## Search over biaxial strain in the (0001) plane for a wanted density of Zn2SeS (P3m1)

For Zn2SeS (P3m1), the biaxial strain in the (0001) plane was sought at which the density equalled 4.66 g/cm³ to within 0.01 g/cm³. The runs used LDA in CP2K 2026.2. Only the settings 0, +1.5, +3 and +4.5 % were available for the runs.

The first run, at 0 %, gave 4.96 g/cm³. The current value was too high, and stretching a crystal usually lowers its density. Accordingly, +1.5 % was chosen as the next setting. Its run gave 4.86 g/cm³. A linear estimate from the last two runs put the target at about +4.5 %, so the next run was made at the nearest available setting, +4.5 %. It gave 4.67 g/cm³. The tolerance was met at this point, and the search ended.